The goal is the biaxial strain in the (100) plane that brings the density of BaSn2PbO6 (Pmm2) to 7.551 g/cm³, within 0.020 g/cm³. We calculate with PBE in VASP. A run is possible at -1, 0, +1 and +2 %, and at no setting in between or beyond.

The first run, at 0 %, gives 7.752 g/cm³. The value so far is too high. Since stretching a crystal usually lowers its density, the search moves to +1 %, which gives 7.647 g/cm³. A straight line through the two latest runs hits the target at roughly +1.9 %. At +2 %, the nearest available setting, the result is 7.542 g/cm³. That matches the target of 7.551 g/cm³ within the tolerance, and the search ends after three runs.